**Adjusting share of Rb replaced by Cs to reach a set longitudinal speed of sound for RbBr (rock salt)**

Task: find the share of Rb replaced by Cs at which the longitudinal speed of sound of RbBr (rock salt) reaches 2.530 km/s, within 0.010 km/s. Calculations use PBEsol in VASP. The search is confined to 0, 25, 50, 75 and 100 %, since runs are possible at these settings only.

A first run at 75 % gives a value of 2.367 km/s.

Since the value is too low and one run does not show the trend, the next run is at 100 %. Result: 2.315 km/s.

Wrong direction. Going back past the earlier setting to 50 % gives 2.434 km/s.

By a linear estimate the target lies at about 10 %. The nearest setting, 0 %, is run next and gives 2.605 km/s.

Fitting a straight line to the last two results puts the target near 22 %. A run at 25 %, the nearest available setting, yields 2.525 km/s.

The search ends here, since the result is close enough to the target. Total: five runs.